Screening crystals of four elements for a target mean nearest-neighbour distance

To find which of 16 crystals of four elements came to a mean nearest-neighbour distance of 2.78 Å, within 0.03 Å, candidates were calculated singly in CP2K 2026.2 with PBE.

The following table gives the known mean atomic mass of each candidate.

```
candidate    structure  mean atomic mass (u)
ZrHfSi2O8        I-4m2                    38
Ca2ScNbO6         I4/m                    31
Y4SbClO4          P2/m                    58
LaLuCu2O4         C2/m                    63
HfCo2PdSi4          Pm                    64
ZrHfPb2O6        Fm-3m                    78
NiIr3Si2Ge2         Pm                   105
Ga2Tl2Te3Se       Cmcm                   126
Hf2Sn2SeS7          P1                    75
ZrHfNO             R3m                    75
K3LiCr2O8        P-3m1                    25
Si5Ge5SnC           Cm                    53
KNa2SbI6          P4/m                    97
CsAu3SbCl         P3m1                   147
Zn2Pb3Se2S3         Cm                   101
K2TaNbO6          P4mm                    45
```

Among crystals of four elements, a higher mean atomic mass had mostly gone with a larger mean nearest-neighbour distance in earlier results. The choice was guided by this.

1. The calculation for Ca2ScNbO6, the starting candidate, gave 2.10 Å.
2. A candidate with a higher mean atomic mass was needed because the result was too low. Zn2Pb3Se2S3, with 101 u, gave 2.52 Å.
3. The straight line through the last two points reached the target at a mean atomic mass near 144 u. The next candidate was therefore CsAu3SbCl, whose mean atomic mass is 147 u. It gave 2.79 Å.

The crystal therefore met the requirement, and the search stopped here.